My aim was to find a crystal among 11 zirconium-doped crystals that contain oxygen with a change in volume per atom of 2.259 %, allowing a deviation of 0.100 %. Each candidate was calculated separately with SevenNet-0 in SevenNet 0.13.0.

The table below lists the distance to the site's neighbours of each candidate, taken from earlier calculations.

```
candidate  crystal structure                      defect  mean distance to neighbours (Å)
TaNbO5                    Pm  Zr-doped, cell of 28 atoms                            2.105
LaYO3                   P3m1  Zr-doped, cell of 30 atoms                            2.062
LaVO4               I4_1/amd  Zr-doped, cell of 36 atoms                            1.975
Ta2O5                   Cmmm  Zr-doped, cell of 28 atoms                            2.107
CeO2                fluorite  Zr-doped, cell of 24 atoms                            2.280
Ba2TaBiO6                R-3  Zr-doped, cell of 40 atoms                            2.123
K2TaNbO6                Pmm2  Zr-doped, cell of 40 atoms                            2.123
HfO2                  P2_1/c  Zr-doped, cell of 24 atoms                            2.179
LiTaO3                   R3c  Zr-doped, cell of 40 atoms                            2.112
Li2TaNbO6                 R3  Zr-doped, cell of 40 atoms                            2.116
VO2                 P4_2/mnm  Zr-doped, cell of 24 atoms                            2.105
```

Since earlier results for zirconium-doped crystals that contain oxygen show that a larger distance to the site's neighbours mostly means a smaller change in volume per atom, I used the distance to the site's neighbours to decide where to look next.

My first calculation was for Zr-doped Ta2O5, with a result of 2.051 %. To bring the result up, I went to Zr-doped TaNbO5, which has a smaller distance to the site's neighbours (2.105 Å). Its result was 2.035 %. For Zr-doped TaNbO5, the value went in the wrong direction, which shows that the distance to the site's neighbours alone does not decide the result. I kept on with the search. Because the result was too low, I looked for a smaller distance to the site's neighbours and chose Zr-doped LaYO3 at 2.062 Å. I got −0.389 %. The result of Zr-doped LaYO3 went against the trend I had assumed, which means the distance to the site's neighbours does not explain everything. I continued with the remaining candidates. Because the result was too low, I looked for a smaller distance to the site's neighbours and chose Zr-doped LaVO4 at 1.975 Å. I got 2.238 %. This crystal matches the target of 2.259 % within the tolerance, which ended my search.